In this example we ask at which strain along [001] under uniaxial stress the volume per atom of ZrO2 (P4_2/nmc) reaches 10.89 Å³, within 0.03 Å³. We answer the question with calculations using PBEsol in SIESTA. It should be kept in mind that runs are possible at -3, -1.5, 0, +1.5 and +3 % and at no other settings.

We begin at 0 % and obtain 11.14 Å³. The value so far is too high. We know that stretching a crystal usually gives it more volume, so the next setting to try is -3 %. It gives 10.89 Å³. With this result the target is met within the tolerance. In total the search required two runs.